Here we have 12 bismuth-doped crystals. We want one whose change in volume per atom is 1.03 %, give or take 0.10 %. The runs use PBEsol in GPAW, one candidate at a time. The table shows the distance to the site's neighbours for each candidate. These values come from earlier calculations.

\begin{tabular}{lrrr}
\hline
candidate & crystal structure & defect & mean distance to neighbours (Å) \\
\hline
Ta2NbWC4 & P3m1 & Bi-doped, cell of 32 atoms & 2.3878 \\
Si5Ge2SnC4 & P3m1 & Bi-doped, cell of 36 atoms & 2.4905 \\
Si5Ge7 & Cm & Bi-doped, cell of 36 atoms & 2.6601 \\
Rb2PbCl6 & Fm-3m & Bi-doped, cell of 36 atoms & 2.5860 \\
Cd3Hg2Te3Se2 & R3m & Bi-doped, cell of 30 atoms & 2.8043 \\
AlGa2As3 & Imm2 & Bi-doped, +0.75\% biaxial strain in the (001) plane, cell of 30 atoms & 2.6568 \\
GePbTeS & R3m & Bi-doped, cell of 28 atoms & 2.7984 \\
SiGe2Sn & R3m & Bi-doped, cell of 32 atoms & 2.7588 \\
CoSi & R3 & Bi-doped, +1.6\% biaxial strain in the (111) plane, cell of 32 atoms & 2.6670 \\
Zn6Be2TeSeS6 & Pm & Bi-doped, cell of 32 atoms & 2.5686 \\
Cd3HgTe4 & R3m & Bi-doped, cell of 32 atoms & 2.8197 \\
Cu2ZnSnS4 & I-42m & Bi-doped, cell of 32 atoms & 2.6227 \\
\hline
\end{tabular}

Earlier results hold a useful hint for bismuth-doped crystals. Those with a larger distance to the site's neighbours tend to have a smaller change in volume per atom. So the distance to the site's neighbours guides the search.

The first candidate is Bi-doped Zn6Be2TeSeS6. Its change in volume per atom comes out as 2.83 %. This is too high. So we pick a crystal with a larger distance to the site's neighbours: Bi-doped SiGe2Sn, with 2.7588 Å. It gives 1.04 %. The result is close enough to 1.03 %, and the search stops here.